The pressure at which K2BrCl (P4/mmm) reaches the wanted minimum optical phonon frequency

We looked for the pressure that brings the minimum optical phonon frequency of K2BrCl (P4/mmm) to 41.52 cm⁻¹, with a tolerance of 0.70 cm⁻¹, using PBE in VASP. Only the settings 0, 1.5, 3 and 4.5 GPa were possible for the runs.

The first run, at 0 GPa, gives 51.05 cm⁻¹. The value from the first run, at the extreme setting, was too high. With only one direction left to go, we moved on to 1.5 GPa. This run gave 45.88 cm⁻¹. From a straight line through the last two runs we expect the target at about 2.8 GPa. The nearest setting is 3 GPa, giving 41.30 cm⁻¹. With 41.30 cm⁻¹ at 3 GPa, the target is met. Altogether this took three runs.